Target: a Fermi velocity of 6.926 ×10⁵ m/s, within 0.100 ×10⁵ m/s, among 9 crystals of two elements. Calculations run one candidate at a time, with revPBE+SOC in Elk 10.4.9. Structures were relaxed beforehand with PBEsol. Known mean atomic mass of each candidate:

```
candidate  structure  mean atomic mass (u)
ZrRu       CsCl type                 96.15
ZnNi       CsCl type                 62.04
Li3Zn          Fm-3m                 21.55
NiMo       CsCl type                 77.32
Li3Pb          Fm-3m                 57.00
TiRu       CsCl type                 74.47
AlRu       CsCl type                 64.03
AlNi       CsCl type                 42.84
Li3Ge          Fm-3m                 23.36
```

Guide for the choice: in earlier results for crystals of two elements, mean atomic mass and Fermi velocity mostly move in opposite directions, a higher mean atomic mass with a lower Fermi velocity.

Starting with Li3Zn: 7.497 ×10⁵ m/s. The value lies above the target. A higher mean atomic mass is called for, and AlNi, at 42.84 u, gives 6.938 ×10⁵ m/s. This is the crystal sought, and the search ends.